This study identifies, by calculation, the pressure required for the density of Ga2TeS (P4/mmm) to equal 6.06 g/cm³ within 0.02 g/cm³. All runs use PBEsol as implemented in SIESTA 5.4.2. The search is restricted to the discrete settings 0, 1, 2 and 4 GPa.

An initial run at 0 GPa yields 5.73 g/cm³. The result to date is too low. It is established that pressure raises the density, so the search continues with 1 GPa, for which a value of 5.82 g/cm³ is obtained. A linear estimate from the two latest runs gives approximately 3.7 GPa. Running at the nearest available setting, 4 GPa, yields 6.05 g/cm³. Agreement with 6.06 g/cm³ is thus achieved within the tolerance, concluding the search after three runs.